The density of states near the Fermi level of LaFeSi (P4/nmm) as a function of pressure

The task is to find the pressure that brings the density of states near the Fermi level of LaFeSi (P4/nmm) to 0.835 states/eV per atom within 0.006 states/eV per atom. To this end, calculations were performed with PBEsol in VASP. The available settings are limited to 0, 5, 10 and 15 GPa, and calculations at intermediate values are not possible.

The initial run was made at 0 GPa and produced 0.886 states/eV per atom. The first run used the setting at one end of the range, and its value came out too high. That leaves only the settings on one side, so 10 GPa is tried next. It gives 0.816 states/eV per atom. On a straight-line estimate through the last two results, the target lies at about 7.3 GPa. The next run was therefore made at 5 GPa, the nearest possible setting, and gave 0.846 states/eV per atom. Between the neighbouring settings 5 GPa and 10 GPa the result passes the target of 0.835 states/eV per atom, yet neither setting lies within the tolerance. The nearest result is that of 5 GPa, namely 0.846 states/eV per atom. Interpolating linearly, the target would be reached at roughly 6.8 GPa.